Calculations with PBE in the unnamed code were used to find the pressure at which Y2HfTiO7 (Cm) attains a lattice parameter a of 25.151 Å, within 0.040 Å. Results can be obtained at 0, 2.5, 5 and 10 GPa, and at no other settings.

A first run was made at 0 GPa and gave 26.036 Å. The result up to this point was too high. This, together with the fact that pressure usually shortens the lattice parameters, led to 5 GPa being calculated next, and 25.556 Å was obtained. According to a straight line through the two latest results, the target lies at about 9.2 GPa. At 10 GPa, the nearest possible setting, 25.169 Å was obtained. With this, the target was reached to within the tolerance after three runs in total.